# Which of the crystals that contain titanium comes closest to the wanted mean nearest-neighbour distance

The search concerns 10 crystals that contain titanium. The aim is to find one with a mean nearest-neighbour distance of 2.894 Å ± 0.020 Å, calculating the candidates one at a time with PBE in VASP 6.6.1. The mean atomic mass of each candidate is already known and is listed below.

```
candidate    structure  mean atomic mass (u)
TiTa6SiC4        P-6m2                100.81
TiGaNiCu          P4mm                 59.96
TiMoN             Cmmm                 52.61
LiTi2GaO6       P4/mmm                 26.84
Ba3HfTi2O9        Cmmm                 55.35
Ti2CdHg        Heusler                102.18
TiV2Si2C5          R3m                 26.60
TiNi3       Cu3Au type                 55.99
ZrTi2PbO6          R32                 49.02
Ti3GeAs4O2          P1                 54.79
```

The choice is guided by earlier results for crystals that contain titanium. In these, a higher mean atomic mass mostly accompanies a larger mean nearest-neighbour distance.

TiNi3 is calculated first and gives a mean nearest-neighbour distance of 2.552 Å. The result falls short of the target. The next candidate should have a higher mean atomic mass, and Ti2CdHg, at 102.18 u, is chosen. It yields 2.906 Å. This crystal fulfils the condition. The search ends after two runs.